I searched 11 crystals of space group R3c that contain oxygen for an effective hole mass of 1.849 mₑ, allowing 0.050 mₑ. The calculations were made with PBEsol in the unnamed plane-wave code, one candidate after another.

Earlier calculations provide the minimum direct gap for all of the candidates, which I list here.

| candidate | minimum direct gap (eV) |
|---|---|
| CdSnO3 | 0.763 |
| CrSbO3 | 1.438 |
| BiFeO3 | 0.860 |
| AlGaO3 | 3.992 |
| AlInO3 | 2.427 |
| LiNbO3 | 3.535 |
| ZrCdO3 | 2.616 |
| ScInO3 | 2.848 |
| MgSiO3 | 5.496 |
| ScAlO3 | 4.863 |
| GaInO3 | 1.772 |

To choose the next candidate, I relied on earlier results for crystals of space group R3c that contain oxygen: those with a larger minimum direct gap mostly show a smaller effective hole mass.

The search began with BiFeO3, which gave 2.931 mₑ.

This value is too high. A larger minimum direct gap was called for, so I chose LiNbO3, at 3.535 eV, which gave 1.878 mₑ.

This is the crystal I was looking for, so the search ends here.